Search for InP (zinc blende): at what biaxial strain in the (001) plane is the volume per atom equal to 25.60 Å³, within 0.04 Å³? Each run is a PBEsol calculation in VASP. Runs are available only at -2, -1, 0, +1 and +2 %.

The first run is at 0 %. It gives 25.40 Å³. The value is too low, and stretching a crystal usually gives it more volume. So +2 % comes next. It gives 25.82 Å³.

A linear estimate from the last two runs puts the target at about +1.0 %. The next run is at +1 %, the nearest setting. Result: 25.62 Å³. This meets the target of 25.60 Å³. No further runs.